Search over biaxial strain in the (001) plane for a target effective hole mass in ScInN2 (P-4m2)

The target is an effective hole mass of 1.173 mₑ ± 0.005 mₑ for ScInN2 (P-4m2). The biaxial strain in the (001) plane is varied, and each setting is evaluated with PBE in VASP 6.6.1. No settings other than -1, -0.5, 0, +0.5 and +1 % are accessible in the calculations.

Starting at 0 % gave 1.159 mₑ.

As the result lies below the target and the trend is not yet known, a second point was calculated at -1 %, with the result 1.112 mₑ.

A linear estimate from the last two results places the target near +0.30 %. The closest available setting is +0.5 %, which gave 1.186 mₑ.

Neither 0 % nor +0.5 % gives a result within the tolerance of the target, although 1.173 mₑ lies between the two. No further settings are available between them. The best result is 1.186 mₑ, obtained with +0.5 %, and the target corresponds to about +0.26 % on a straight line between the two results.